ZnBeS2 (P3m1): determination of the strain along [0001] under uniaxial stress required for a specified mean nearest-neighbour distance

The aim is to establish, by PBEsol calculations in VASP 6.6.1, the strain along [0001] under uniaxial stress at which the mean nearest-neighbour distance of ZnBeS2 (P3m1) equals 2.1783 Å to within 0.0010 Å. The settings that can be calculated are 0, +1, +2 and +3 %. Values in between cannot be run.

The initial run was made at +1 % and gave 2.1631 Å. The value so far is too low. Since stretching a crystal usually moves its atoms apart, the next setting is +3 %, on the side this indicates. It gives 2.1778 Å. This is within tolerance of the target, so the search ends after two runs.